PBE calculations in VASP 6.6.1 are used to find at which share of In replaced by Zn the lattice parameter b of MgIn (Amm2) equals 3.3020 Å, within 0.0050 Å. Calculations can be carried out only at the following settings: 0, 33.3, 50, 83.3 and 100 %.

The search starts at 0 %, which gives 3.3808 Å. With the first run at the end of the available range and its result too high, all remaining candidates lie on one side. 50 % is tried next and gives 3.2877 Å. At 33.3 %, chosen between 0 % and 50 % because the target lies between their results, the run gives 3.3123 Å. The search ends without a match. Settings 33.3 % and 50 % are neighbours, and their results bracket the target of 3.3020 Å, yet both fall outside the tolerance. Of the two, 33.3 % comes closest at 3.3123 Å. Linear interpolation places the target at about 40 %.